Finding the shear strain between [110] and [001] that gives Al2CoRu (P4/mmm) a chosen maximum zone-centre phonon frequency without LO shift

We want the maximum zone-centre phonon frequency without LO shift of Al2CoRu (P4/mmm) to equal 391.73 cm⁻¹, within 0.60 cm⁻¹. The setting we vary is the shear strain between [110] and [001]. Each run is a PBEsol calculation in VASP. Keep in mind that only a few settings are available. They are 0, +2.25, +4.5 and +6.75 %.

The first run is at 0 %. It gives 386.76 cm⁻¹. A result that is too low at the outermost setting leaves only one direction open. The subsequent run therefore used +4.5 %, for which the value was 391.88 cm⁻¹.

The result is close enough to the target of 391.73 cm⁻¹. We can stop the search now. Interpolating between our results gives a more precise estimate. The value 391.73 cm⁻¹ would be reached at roughly +4.37 %.